**The biaxial strain in the (100) plane at which Sr2NbAlO6 (P4/mmm) attains a specified volume per atom**

The volume per atom of Sr2NbAlO6 (P4/mmm) is to be brought to 12.18 Å³, within 0.03 Å³, by adjusting the biaxial strain in the (100) plane. All runs use SevenNet-l3i5 in SevenNet 0.13.0. The admissible settings are limited to -3, -2, -1 and 0 %.

A first calculation is made at 0 %, with the result 12.50 Å³. At this stage the result is too high. It is known that stretching a crystal usually gives it more volume. The search therefore moves to −2 %, where the value is 12.16 Å³. The target is thereby reached within the tolerance, which ends the search after a total of two runs. Interpolation between the calculated points gives about −1.88 % for a value of exactly 12.18 Å³.